The task is to find the biaxial strain in the (001) plane at which RuAs2 (Pnnm) has a density of 8.10 g/cm³. A result within 0.02 g/cm³ counts. We use PBE in the unnamed code. The answer must come from the settings we can actually run. Those are 0, +1, +2 and +3 %, and only those.

We begin with a run at +2 %. It returns 7.86 g/cm³. Physics tells us that stretching a crystal usually lowers its density. The value is too low, so we step to +1 %. The result is 7.97 g/cm³.

A linear estimate gives about -0.2 %. We pick 0 %, the closest available setting. The run gives 8.09 g/cm³. The result lies within the tolerance. The search is over after three runs.